The pressure is sought at which the shear modulus of LiZnP (half-Heusler) comes to 69.32 GPa, within 0.70 GPa. The shear modulus is calculated with PBEsol in Quantum ESPRESSO 7.5. Restriction: the setting is limited to 0, 3, 6 and 12 GPa.

First run, at 0 GPa: 55.80 GPa. The starting setting was at one end of the range, and it fell short. Hence only settings on the opposite side are left, and 3 GPa is tried next, giving 60.03 GPa.

A straight line through the last two runs reaches the target at about 9.6 GPa. The nearest available setting is 12 GPa, which gives 69.12 GPa. That meets the target of 69.32 GPa within the tolerance, so no further run is needed.